Calculations with PBEsol, run in VASP 6.6.1, were set up to find the biaxial strain in the (0001) plane at which the mean nearest-neighbour distance of SrCaNF (R3m) reached 2.4885 Å, give or take 0.0010 Å. Only a fixed set of settings was available for the simulations: -0.5, 0, +0.5 and +1 %.

Starting at +1 %, the calculation returned 2.5096 Å. The value so far was too high. Since stretching a crystal usually moves its atoms apart, the next run used 0 %, which gave 2.4956 Å. Fitting a straight line to the last two runs gave an estimate of about -0.51 %. The closest available setting was -0.5 %, and it yielded 2.4886 Å. That settled it. The result lay within the tolerance, and three runs had been enough.